Sought: a crystal among 10 crystals that contain magnesium with a density of 2.7 g/cm³, to within 0.1 g/cm³. Calculations use revPBE in GPAW, one candidate after another. Already available for each candidate is its mean atomic mass, as follows.

| candidate | structure | mean atomic mass (u) |
|---|---|---|
| MgSnTe2 | P4/mmm | 99.6 |
| Mg4GeSn | P4/mmm | 48.1 |
| Mg2Pt | antifluorite | 81.2 |
| MgZnO2 | R3m | 30.4 |
| MgO | wurtzite | 20.2 |
| Y2MgTe4 | P-6m2 | 101.8 |
| Mg3TeO2 | P-3m1 | 38.8 |
| MgZrO3 | cubic perovskite | 32.7 |
| MgSnSeS | R3m | 63.5 |
| MgNi3B | Pm-3m | 42.2 |

Earlier results for crystals that contain magnesium show that those with a higher mean atomic mass mostly have a higher density, and this guides the choice.

1. The first candidate is Mg4GeSn, and its density comes out as 3.2 g/cm³.
2. That lies above the target. Choosing a lower mean atomic mass leads to MgZrO3, at 32.7 u, which gives 3.9 g/cm³.
3. Contrary to the rule of thumb, MgZrO3 lands further from the target. Mean atomic mass alone does not decide the outcome, and the search continues. Since the value is too high, MgO follows, with its lower mean atomic mass of 20.2 u. The result is 2.7 g/cm³.

It is therefore the crystal that was sought, and no further candidates need checking.